### A crystal with the wanted band gap, picked from crystals that contain phosphorus

Looking for a band gap of 1.629 eV within 0.060 eV among 12 crystals that contain phosphorus, calculating one candidate at a time with r2SCAN in VASP. Before these calculations, all structures had been relaxed with PBE.

The candidates with their known mean atomic mass:

| candidate | mean atomic mass (u) |
|---|---|
| TaVAsP (Imm2) | 84.4 |
| GaIn2As2P (P3m1) | 80.0 |
| Al2AsP (P2_13) | 40.0 |
| Ga6Sb3AsP2 (P31m) | 76.7 |
| TaNbP2 (Cm) | 84.0 |
| Al2In2SbAsP2 (Pmm2) | 67.8 |
| BiSbP2O10 (P-1) | 39.5 |
| KZn4PO3 (P-6m2) | 42.2 |
| GaBPN (R3m) | 31.4 |
| NbAsP (C2/m) | 66.3 |
| Al12SbAs9P2 (Pm) | 49.2 |
| GaMo6P (Pm-3) | 84.5 |

For crystals that contain phosphorus, past results show mean atomic mass and band gap mostly moving in opposite directions: a higher mean atomic mass, a smaller band gap. That steers the search.

GaIn2As2P goes first and gives 0.157 eV. That falls short. Trying a lower mean atomic mass with BiSbP2O10 (39.5 u) gives 1.681 eV. This one fits 1.629 eV within the tolerance, so the search ends here after two runs.